At what biaxial strain in the (001) plane is the volume per atom of Ba2NbSnO6 (P4/mmm) equal to 14.47 Å³, within 0.03 Å³? We answer with MACE-MPA-0 runs in MACE. Runs are possible only at -1.5, -0.75, 0, +0.75 and +1.5 %.

We begin at 0 % and obtain 14.77 Å³. So far the result is too high, and stretching a crystal usually gives it more volume. This points to -0.75 %, which gives 14.61 Å³. The last two runs, joined by a straight line, meet the target at about -1.41 %. At -1.5 %, the nearest setting, the result is 14.45 Å³. The run at -1.5 % gives 14.45 Å³, close enough to 14.47 Å³. That ends the search after three runs.